The task is to find the biaxial strain in the (0001) plane at which the maximum zone-centre phonon frequency without LO shift of BiFeO3 (R3c) reaches 711.8 cm⁻¹, within 2.0 cm⁻¹. Calculations with HSE06 in the unnamed plane-wave code answer this. Calculations are available only at -3, -2, -1 and 0 %.

The first run is at 0 %. It gives 674.6 cm⁻¹. A value that is too low came from the first run. That run used a setting at the end of the range. The remaining candidates all lie on one side. −2 % comes next. The result is 699.9 cm⁻¹. A linear estimate from the last two runs puts the target near −2.9 %. The closest setting that can be used is −3 %. The run there gives 712.9 cm⁻¹. This value is close enough to the target. The search is complete.

For reference, the following table gives every run in the order in which it was made.

```
strain (%)	max. phonon at Γ, no LO shift (cm⁻¹)
0	674.6
-2	699.9
-3	712.9
```